We ask at which biaxial strain in the (001) plane the volume per atom of YIr2 (cubic Laves) reaches 17.607 Å³, within 0.020 Å³. PBEsol calculations in Quantum ESPRESSO answer this. Calculations are available only at -1, -0.5, 0, +0.5 and +1 %.

We start at 0 %. This gives 17.529 Å³. Because stretching a crystal usually gives it more volume, a result that is too low points to +1 %. That setting gives 17.695 Å³. Drawing a straight line through the last two results points to about +0.47 %. At the nearest setting, +0.5 %, the result is 17.611 Å³. The result lies within the tolerance. The search ends after three runs.